# Choosing the pressure for H4C8N (P-1) to reach a set lattice parameter a

We want to find the pressure at which H4C8N (P-1) has a lattice parameter a of 3.6223 Å, allowing a tolerance of 0.0200 Å. The calculations use r2SCAN+D4 in the unnamed code. The calculations are restricted to the following settings: 0, 1, 2 and 3 GPa.

At 0 GPa, the starting point, the result is 3.7840 Å.

Because pressure usually shortens the lattice parameters, a result that is too high tells us which side of the range to try next. We therefore choose 2 GPa and obtain 3.5720 Å.

The target is enclosed by the runs at 0 GPa and 2 GPa. A run at 1 GPa, between these two, yields 3.6529 Å.

Since the settings 1 GPa and 2 GPa are neighbours and their results bracket the target of 3.6223 Å without either falling within the tolerance, no available setting satisfies the requirement. The closest is 1 GPa, which gives 3.6529 Å. A straight-line estimate puts the target at about 1.4 GPa.